Which of 12 crystals of space group P3m1 has a minimum direct gap of 1.82 eV, within 0.09 eV? To find out, the minimum direct gap was calculated for one candidate after another with PBE in ABINIT. The crystal structures had already been relaxed with PBEsol before these calculations were done.

The mean atomic mass of each candidate is already known and is listed in the table below.

```
candidate   mean atomic mass (u)
Al2AsP                        40
LuCuNCl                       72
ZnSiN2                        30
Ca2SbCl                       59
AlGaBN3                       25
Zn3CdS4                       55
YAlN2                         36
BeCdTeSe                      82
YScGaN3                       41
LiAg2BrCl2                    62
Cd5HgTe6                     127
AlGaInAs3                     73
```

For crystals of space group P3m1, earlier results suggest that a higher mean atomic mass usually goes with a smaller minimum direct gap. This trend helped to decide which candidate to try next.

The calculation for Ca2SbCl, the first candidate, gives 1.49 eV.

As this is too low, a crystal with a lower mean atomic mass was needed, and Zn3CdS4, at 55 u, gives 1.64 eV.

Since the result is too low, I moved to YScGaN3, whose mean atomic mass is lower at 41 u, and this gives 1.80 eV.

This is close enough to 1.82 eV to meet the tolerance, so this crystal is the one that was wanted.